### Tuning SiGe2Sn (P3m1) to a wanted density by varying the pressure

At what pressure does SiGe2Sn (P3m1) reach a density of 4.948 g/cm³, to within 0.020 g/cm³? Calculations with PBE in VASP can settle this. The choice is limited to 0, 1.5, 3 and 6 GPa, so any answer has to be one of those.

A first calculation at 0 GPa comes out at 4.714 g/cm³. At this point the result is too low. The physics helps here: pressure raises the density. So 3 GPa is the sensible next step, and it returns 4.944 g/cm³. 3 GPa is the answer, with 4.944 g/cm³, reached in two runs.